**Effect of strain along [001] under uniaxial stress on the mean nearest-neighbour distance of LaAuBiSb (Pmm2)**

At which strain along [001] under uniaxial stress does the mean nearest-neighbour distance of LaAuBiSb (Pmm2) reach 3.0841 Å, within 0.0007 Å? Calculations with r2SCAN in VASP answer this question. Calculations can only be run at -3, -2, -1 and 0 %.

A first run at 0 % results in 3.0741 Å. A value that is too low, from a first run at an extreme setting, leaves settings on one side only. Next in line was -2 %, which gave 3.0838 Å. The target of 3.0841 Å is met within the tolerance, and no further runs are needed.